At what strain along [110] under uniaxial stress does the volume per atom of Si (diamond) reach 20.181 Å³, within 0.020 Å³? This is determined by calculations with SCC-DFTB in DFTB+ 25.1. Only the settings -1.5, -0.75, 0, +0.75 and +1.5 % are available for runs.

The initial run at +0.75 % gives a value of 20.423 Å³. As stretching a crystal usually gives it more volume, and the present result is too high, the setting -0.75 % lies on the appropriate side. Its run gives 20.257 Å³. A straight line through the last two runs reaches the target at about -1.44 %. The nearest setting available is -1.5 %, which gives 20.172 Å³. This is within the tolerance, and the search ends here.